We look for the thickness of a film with (10-10) faces that brings the minimum direct gap of InP (wurtzite) to 1.07 eV within 0.05 eV, using PBE in SIESTA 5.4.2. Runs are possible at 3.6, 7.3, 10.9 and 14.5 Å, and at no other setting.

At 7.3 Å, the first calculation yields 1.27 eV. Since the value is too high and the direction unknown, we add a run at 3.6 Å. It returns 1.87 eV. We reverse direction and run at 10.9 Å, which gives 1.05 eV. That is close enough to the target 1.07 eV, and the search ends. It takes three runs in total.